For Sc2Ge2Te5 (P-3m1), we look for the biaxial strain in the (0001) plane that gives an in-plane stress of 1.316 GPa within 0.100 GPa, using rev-vdW-DF2 calculations in VASP. We restrict the calculations to the settings -1.6, -0.8, +0.8 and +1.6 %, since the setup admits no others.

We begin with a run at -0.8 %. It gives -0.689 GPa.

So far the value is too low. We know that more stretching needs more tensile stress. The next run therefore uses +0.8 % and returns 0.643 GPa.

Drawing a straight line through the last two results, we expect the target at about +1.61 %. The run at +1.6 %, the nearest setting, yields 1.251 GPa.

The value falls within the tolerance. We stop the search.